Among 11 crystals with the wurtzite structure, we seek one with a shear modulus of 31 GPa within 1 GPa. The shear modulus is calculated for one candidate at a time with SevenNet-0 in SevenNet 0.13.0. Earlier calculations provide the formation energy for every candidate, as summarised in the following table.

```
candidate  formation energy (eV/atom)
AlP                            -0.650
ZnS                            -0.808
BeTe                           -0.390
WN                             -0.224
BeS                            -1.074
BeSe                           -0.812
CdO                            -1.034
ZnO                            -1.472
GaAs                           -0.345
BeO                            -2.772
ZnTe                           -0.493
```

Within crystals with the wurtzite structure, a higher formation energy has mostly been found together with a lower shear modulus in previous results, and this observation informs which candidate is examined next.

1. We begin with BeS, for which the shear modulus comes out as 50 GPa.
2. The result being too high, the search proceeds to AlP, whose formation energy of -0.650 eV/atom is higher. It returns 32 GPa.

With this result, the desired crystal has been found after two runs in total.